**Matching a wanted ionisation energy among films that contain oxygen**

Our goal is a crystal with an ionisation energy of 7.752 eV, within 0.200 eV, among 14 films that contain oxygen. With HSE06 in the unnamed code, we calculate one candidate at a time until we find one. Before these calculations, all structures were relaxed with a different method, r2SCAN. From earlier calculations we know the band gap of each candidate, and these values are collected in the table that follows.

```
candidate	crystal structure	film	band gap (eV)
BaSrCa2Sb2O(100)	I4mm	4.8 Å	1.1
LiNbO2(11-20)	P6_3/mmc	7.2 Å	1.0
ZrO2(101)	P4_2/nmc	8.8 Å	5.3
Nb2Cu3O8(010)	P-1	4.8 Å	3.3
ScGaCu2O4(11-20)	P-3m1	7.7 Å	2.3
TaCrO4(110)	I4_1md	9.3 Å	3.6
NaCoO2(11-20)	R-3m	8.7 Å	2.5
ScInCu2O4(11-20)	P-3m1	8.1 Å	1.7
LaYO3(11-20)	P-3m1	3.8 Å	3.9
Li2VO2F(110)	C2/m	7.9 Å	1.8
CaRu2O6(11-20)	P-31m	5.2 Å	0.7
Ba2Sr2P2O(100)	I4/mmm	12.1 Å	0.3
ZrTiO4(110)	C2/m	11.0 Å	4.9
Ba3IrO6(010)	C2/m	12.0 Å	1.7
```

We can guide the search with a trend seen in earlier results for films that contain oxygen: where the band gap is larger, the ionisation energy is mostly higher as well. The calculation for LiNbO2(11-20), our first candidate, yields 3.265 eV. That falls short of the target, so we move to LaYO3(11-20), which has a larger band gap of 3.9 eV. The calculation gives 5.093 eV. Because the value is below the target, we look for a larger band gap and take ZrO2(101) (5.3 eV). Its result is 7.767 eV. That makes this crystal the one sought, and no further candidates need to be checked.